Finding the biaxial strain in the (0001) plane that sets the minimum direct gap of Sn2S3O12 (R-3)

For Sn2S3O12 (R-3), the minimum direct gap should be 4.33 eV, within 0.01 eV. Which biaxial strain in the (0001) plane gives this? HSE06@PBE calculations in GPAW 26.7.0 are used to find out. The geometries used here were relaxed with another method, rev-vdW-DF2. Runs are possible only at -3, -2, -1 and 0 %.

The first run is at −3 %. It gives 4.42 eV. The first run sat at an end of the range. Its value was too high. So only the settings on one side are left. We try −2 % next and get 4.33 eV. This meets the target 4.33 eV. No further runs are needed.